**Selection from crystals that contain antimony by band gap**

From 9 crystals that contain antimony, a crystal with a band gap of 1.07 eV, within 0.04 eV, is to be found. Candidates are calculated singly with PBEsol in SIESTA. Relaxation of the crystal structures had been carried out with PBE in advance. The candidates are listed with their known mean atomic mass.

```
candidate,structure,mean atomic mass (u)
Ga2InAuSb4,Pm,117.28
In2SbAs,P3m1,106.58
Al3InSb2P2,Cm,62.65
Ca2Cd2SbAsI2,Fmm2,94.43
AlSbO3,cubic perovskite,39.35
Y4NbBi2SbSe14,C2/m,95.17
TaSbO4,Cmmm,61.12
NaTa2Ag3Sb2O12,R3,57.20
BaPd2BiSb,Pmm2,136.18
```

For crystals that contain antimony, earlier calculations indicate that the band gap is mostly smaller where the mean atomic mass is higher. Candidates are selected with this in mind.

The search starts with Ga2InAuSb4, for which 0.00 eV is obtained.

Since the value is too low, Al3InSb2P2 is calculated next for its lower mean atomic mass of 62.65 u. The result is 0.80 eV.

A straight line through the last two results puts the target at a mean atomic mass of about 44.21 u. AlSbO3 comes nearest among those left (39.35 u) and gives 1.08 eV.

The crystal sought is thus identified after three runs.